One of 14 crystals that contain germanium is to be identified whose density comes to 5.8 g/cm³, within 0.2 g/cm³. The candidates are calculated in turn with r2SCAN+rVV10 in the unnamed plane-wave code. The table below gives the known mean atomic mass of every candidate.

| candidate | mean atomic mass (u) |
|---|---|
| GeSb2Te2S2 (I-4m2) | 90.8 |
| Ta2Co4Si3Ge (Amm2) | 75.5 |
| ZnGeO2 (P4mm) | 42.5 |
| Pd2Pt2SiGe (Cm) | 117.3 |
| Co3PdSi3Ge (R3) | 55.0 |
| Ge4SnTe4Se (R3m) | 99.9 |
| TiGeO4 (Cmmm) | 30.7 |
| GeSiC2 (P-6m2) | 31.2 |
| Ge7Sn (P3m1) | 78.4 |
| SiGe (wurtzite) | 50.4 |
| LaYGeI2 (P2/m) | 110.8 |
| Si3GeSnC3 (P3m1) | 39.0 |
| ZrPtSi2Ge2 (C2) | 81.3 |
| HfTiGe2O8 (Immm) | 41.6 |

Within crystals that contain germanium, those with a higher mean atomic mass have in earlier results mostly shown a higher density. The next candidate is chosen with this in mind. The search begins with SiGe. Its density is 4.0 g/cm³. The result falls short of the target. The next candidate is therefore Ta2Co4Si3Ge, whose mean atomic mass is higher at 75.5 u. Its result is 9.9 g/cm³. The last two results, connected by a straight line, point to a mean atomic mass of about 58.1 u. The next candidate is therefore Co3PdSi3Ge, whose mean atomic mass of 55.0 u is closest. Its result is 7.8 g/cm³. No match was found. The mean atomic mass of the wanted crystal should fall between 50.4 u and 55.0 u, judging by the results so far and the guiding rule, and no candidate left untried lies in that interval. Among the crystals computed in three runs, SiGe came closest, with 4.0 g/cm³.